Which share of Pb replaced by Ba gives PbO (Pbcm) a mean nearest-neighbour distance of 2.2924 Å, within 0.0100 Å? Calculations with rev-vdW-DF2 in VASP settle this. Only 0, 25, 50, 75 and 100 % are available as settings for the runs.

At 75 %, the first calculation yields 2.5361 Å.

This is too high, and one run does not show which way to go, so we try 100 % next. It gives 2.7634 Å.

Fitting a straight line to the last two runs puts the target near 48 %. We take 50 %, the closest setting, which yields 2.4385 Å.

A straight line through the last two points meets the target at roughly 28 %. At 25 %, the nearest setting, we get 2.2945 Å.

That is close enough to the target of 2.2924 Å, and the search ends.